Calculations with r2SCAN+D3(BJ) in the unnamed code are used to determine the biaxial strain in the (010) plane at which Nb2WMoS8 (Pmm2) has a mean nearest-neighbour distance of 2.4056 Å, to within 0.0010 Å. It should be kept in mind that the calculations were restricted to -2, -1, 0, +1 and +2 %.

The first run, at +1 %, gives 2.4235 Å.

The current value is too high, and the physics offers a clear guide here: stretching a crystal usually moves its atoms apart. Following this, the search turns to -1 %, where the value is 2.4109 Å.

Fitting a straight line to the last two results gives an estimate of about -1.8 %. The nearest available choice is -2 %, where the calculation returns 2.4055 Å.

With the result now inside the tolerance, the search ends. It required three runs in all.